Target: a volume per atom of 13.2 Å³, within 0.1 Å³, among 11 crystals of space group P4mm that contain oxygen. Candidates are calculated one at a time with rigid-ion Morse in LAMMPS. Candidates and their known mean atomic mass:

| candidate | mean atomic mass (u) |
|---|---|
| SrTiO3 | 37 |
| SrCaZrSnO6 | 43 |
| Ba2ZrTiO6 | 51 |
| BaSrZrSnO6 | 53 |
| MgZnO2 | 30 |
| Ba2SrTi3O9 | 43 |
| BaSrTiSnO6 | 49 |
| BaCaSn2O6 | 51 |
| CaSnO3 | 41 |
| SrCaTiSnO6 | 39 |
| Ca2ZrTiO6 | 32 |

For crystals of space group P4mm that contain oxygen, earlier results indicate that mean atomic masses and volumes per atom mostly rise together. Candidates are chosen accordingly.

MgZnO2 is calculated first: 9.3 Å³. The value is too low. BaSrZrSnO6, with a higher mean atomic mass of 53 u, comes next and gives 14.2 Å³. A straight line through the last two results puts the target at a mean atomic mass of about 48 u. Nearest among those left: BaSrTiSnO6 (49 u), giving 13.1 Å³. This is the crystal that was sought. The search ends.